## Finding the share of Se replaced by S that gives As2Se3 (single layer) a target film height

This page tracks a search for the share of Se replaced by S that brings the film height of As2Se3 (single layer) to 2.705 Å within 0.040 Å, with each run done in MACE at the MACE-MPA-0 level. The settings open to us are 33.3, 50, 83.3 and 100 %, and no runs are possible in between.

A first run at 83.3 % comes out at 2.608 Å. Because the result is too low and the trend is not yet known, a second calculation follows at 100 %, with 2.584 Å. A straight line through the last two runs reaches the target at about 16 %. The nearest available setting is 33.3 %, and it gives 3.131 Å. The target falls between the values at 33.3 % and 83.3 %. A run at 50 %, in between, yields 2.790 Å. The target of 2.705 Å lies between the results for 50 % and 83.3 %, two neighbouring settings, and neither is close enough to count. The search therefore ends with 50 % as the closest setting, at 2.790 Å. Linear interpolation between the two results suggests the target would be reached at about 66 %.